# Matching a given formation energy among crystals that contain bismuth

Calculations with PBEsol in VASP are used to identify, among 8 crystals that contain bismuth, a crystal with a formation energy of -1.710 eV/atom, within 0.100 eV/atom. Candidates are taken one at a time. The following table gives the known mean atomic mass of every candidate.

```
candidate                  mean atomic mass (u)
AgBiTe2 (R-3m)                              143
BiF3 (P6_3/mmc)                              66
GaBiO3 (cubic perovskite)                    65
Ba4BiPSe (I4mm)                             124
LaTi2BiO6 (R32)                              54
Zn3BiP (Pmm2)                                87
Al4BiSb3 (Pmm2)                              85
Bi3Sb (Fm-3m)                               187
```

Previous results for crystals that contain bismuth show mean atomic mass and formation energy rising together in most cases, those with a higher mean atomic mass having a higher formation energy. This was used to direct the search. The first calculation, for LaTi2BiO6, yields a formation energy of -2.757 eV/atom. This result is too low, so a crystal with a higher mean atomic mass is taken next: Zn3BiP, with 87 u. It gives 0.085 eV/atom. A straight line through the last two results puts the target at a mean atomic mass of about 66 u. Of the remaining candidates, BiF3 comes nearest, with 66 u, and gives -2.417 eV/atom. To raise the result, a candidate with a higher mean atomic mass is selected: Al4BiSb3 (85 u), giving -0.056 eV/atom. Within the set of candidates, the search produced no match. According to the results and the rule governing the search, a mean atomic mass between 66 u and 85 u would be required. No untried candidate has a value in this interval. The result closest to it was -2.417 eV/atom, for BiF3.